**The strain along [010] under uniaxial stress at which Al4BiSbP2 (Pmm2) reaches a given volume per atom**

To find the strain along [010] under uniaxial stress at which Al4BiSbP2 (Pmm2) has a volume per atom of 25.317 Å³ (within 0.030 Å³), calculations were run with PBEsol using VASP. Within this data set, results can only be looked up at -2.4, -1.2, 0, +1.2 and +2.4 %.

The first run, at 0 %, gives 25.044 Å³. We know that stretching a crystal usually gives it more volume. With the value so far too low, the next run is placed at +1.2 %. It gives 25.184 Å³.

Drawing a straight line through the last two results puts the target near +2.3 %. The closest setting that can be used is +2.4 %, and it gives 25.319 Å³. Since this falls within the tolerance, the search is complete.